The question for MnFeAs (P-62m) is this: at which biaxial strain in the (0001) plane does its in-plane stress come to 1.402 GPa, within 0.200 GPa? Calculations with PET-OMat-S in UPET will tell us. We should keep in mind that runs are possible only at -2, -1, +1 and +2 %.

We begin at −2 %, where the calculation yields −1.001 GPa.

To correct a value that is too low, we use the fact that more stretching needs more tensile stress. It points to +1 % as the next setting, for which we find 1.359 GPa.

That falls within the tolerance, so no further runs are needed, and the search is complete after two runs.